### Films with (110) faces with a desired surface energy

r2SCAN+D4 calculations in the unnamed code, one candidate at a time, are used to find which of 12 films with (110) faces reaches a surface energy of 0.371 J/m² within 0.070 J/m².

The mean nearest-neighbour distance of each candidate is known from earlier calculations, as listed below.

<table>
<tr><th>candidate</th><th>crystal structure</th><th>film</th><th>mean nearest-neighbour distance (Å)</th></tr>
<tr><td>CdSiBi2(110)</td><td>I-42d</td><td>11.5 Å</td><td>2.7168</td></tr>
<tr><td>Cu2SiS3(110)</td><td>Cmc2_1</td><td>16.3 Å</td><td>2.1519</td></tr>
<tr><td>CdTe(110)</td><td>zinc blende</td><td>14.0 Å</td><td>2.7917</td></tr>
<tr><td>BP(110)</td><td>zinc blende</td><td>6.4 Å</td><td>1.9084</td></tr>
<tr><td>MgO(110)</td><td>rock salt</td><td>9.0 Å</td><td>2.0251</td></tr>
<tr><td>ThSiO4(110)</td><td>I4_1/amd</td><td>10.1 Å</td><td>1.7520</td></tr>
<tr><td>ZnTe(110)</td><td>zinc blende</td><td>6.6 Å</td><td>2.5918</td></tr>
<tr><td>MgF2(110)</td><td>rutile</td><td>13.1 Å</td><td>1.9455</td></tr>
<tr><td>Cd2SeS(110)</td><td>I-42d</td><td>8.4 Å</td><td>2.5168</td></tr>
<tr><td>AgGaS2(110)</td><td>I-42d</td><td>6.1 Å</td><td>2.2802</td></tr>
<tr><td>In(110)</td><td>fcc</td><td>9.8 Å</td><td>3.2051</td></tr>
<tr><td>ZnCdO2(110)</td><td>P4/mmm</td><td>9.0 Å</td><td>2.1598</td></tr>
</table>

Earlier results show that films with (110) faces with a larger mean nearest-neighbour distance mostly have a lower surface energy. The selection follows this trend. ZnCdO2(110) is tried first, with a surface energy of 0.744 J/m². This is too high, so a crystal with a larger mean nearest-neighbour distance follows: AgGaS2(110) (2.2802 Å), giving 0.603 J/m². Joining the last two results by a straight line gives a mean nearest-neighbour distance of about 2.4783 Å for the target. Cd2SeS(110), with 2.5168 Å, is nearest and gives 0.490 J/m². A linear estimate places the target near a mean nearest-neighbour distance of 2.7660 Å. The closest remaining candidate, CdTe(110) at 2.7917 Å, yields 0.345 J/m². This crystal is the one sought, and the search ends.